The task is to identify which of 14 crystals of space group I-42d has a band gap of 1.309 eV within 0.060 eV. Candidates are calculated one after another with WC, using GPAW. The crystal structures were relaxed beforehand with r2SCAN. Known values of the mean atomic mass are collected for every candidate in the table below.

| candidate | mean atomic mass (u) |
|---|---|
| BeSiAs2 | 46.74 |
| GeSnP2 | 63.32 |
| GeS2 | 45.58 |
| Lu2SnTe | 149.06 |
| MgGeBi2 | 128.72 |
| GaCuS2 | 49.35 |
| MgSiP2 | 28.58 |
| In2SnTe | 118.99 |
| TiS2 | 37.33 |
| KGaTe2 | 91.01 |
| GaAuTe2 | 130.47 |
| CdGeP2 | 61.75 |
| InAgSe2 | 95.16 |
| ZnSnAs2 | 83.48 |

For crystals of space group I-42d, a higher mean atomic mass has been found in earlier results to go mostly with a smaller band gap, and the selection was guided accordingly.

A first calculation is performed for Lu2SnTe and yields a band gap of 0.280 eV. Since the value is too low, the search moves to a lower mean atomic mass. For InAgSe2, with 95.16 u, 0.000 eV is obtained. Against the expected tendency, InAgSe2 gives a value further from the target, so the mean atomic mass cannot be the sole criterion. Further calculations are performed. As the value falls short of the target, a candidate with a lower mean atomic mass is chosen, namely TiS2 (37.33 u), which yields 1.468 eV. A linear estimate from the two most recent results points to a mean atomic mass of about 43.59 u. The nearest remaining candidate is GeS2, with 45.58 u, for which 2.535 eV is obtained. Contrary to the expected trend, the value for GeS2 lies further from the target. This shows that the mean atomic mass is not the only relevant factor, and further candidates are calculated. Since the value is too high, the search moves to a higher mean atomic mass. For KGaTe2, with 91.01 u, 1.335 eV is obtained. This crystal is thus the one sought, and no further candidates were calculated. In total, five runs were made.